## Which biaxial strain in the (001) plane gives Co2Ni2Si3Ge (Pm) the wanted density

At which biaxial strain in the (001) plane does the density of Co2Ni2Si3Ge (Pm) reach 6.458 g/cm³, within 0.008 g/cm³? We answer this with PBE calculations in GPAW. For this question, the workflow performs runs at 0, +0.8, +1.6 and +2.4 % and at no intermediate setting.

The search begins at +2.4 %, with a result of 6.402 g/cm³.
The value so far is too low. Since stretching a crystal usually lowers its density, the search moves to +0.8 %, which gives 6.510 g/cm³.
A linear estimate from the last two runs puts the target near +1.57 %. We run at +1.6 %, the closest available setting, and obtain 6.455 g/cm³.
The target of 6.458 g/cm³ is met within the tolerance, so no further run is needed.